## How the pressure is chosen to give Al2GaSb2As (Imm2) a wanted volume per atom

The task is to find the pressure at which Al2GaSb2As (Imm2) has a volume per atom of 25.103 Å³, within 0.090 Å³. For this, calculations are made with r2SCAN in VASP. Runs are restricted to a fixed set of settings, namely 0, 1.5, 3, 4.5 and 6 GPa.

At 0 GPa, the first run gives 27.085 Å³. The result obtained so far is too high. This can be corrected by using the fact that pressure lowers the volume per atom. On that basis 3 GPa is chosen, giving 25.890 Å³.

The next setting is found with a straight line through the last two runs, which meets the target at about 5.0 GPa. At 4.5 GPa, the nearest setting available, a value of 25.385 Å³ is obtained. By a linear estimate through the last two points, about 5.3 GPa would be needed. The run is therefore made at 6 GPa, the nearest available setting, and gives 24.923 Å³. Settings 4.5 GPa and 6 GPa are neighbours, and their results enclose the target, 25.103 Å³. Neither of them is close enough, so the search ends without a match. The best result, 24.923 Å³, is given by 6 GPa. By linear interpolation, the target would be reached at about 5.4 GPa.

The table below summarises the runs described above, listed in the order in which they were performed.

```
pressure (GPa)  volume per atom (Å³)
0                             27.085
3                             25.890
4.5                           25.385
6                             24.923
```